### The pressure needed for a set change in volume per atom of AlB3N4 (P-6m2)

Which pressure brings the change in volume per atom of AlB3N4 (P-6m2) to -9.4 % within 0.4 %? PBE+D3(BJ) runs in VASP 6.6.1 decide it. Only 2, 4, 6 and 8 GPa are available as settings.

Start at 8 GPa, giving -14.3 %. Since the first run already sat at an end of the range and came out too low, the search can only move the other way. 6 GPa gives -12.1 %. A straight line through the last two results points to about 3.5 GPa. 4 GPa is the nearest setting and gives -9.3 %. This lies within tolerance. No further runs are needed.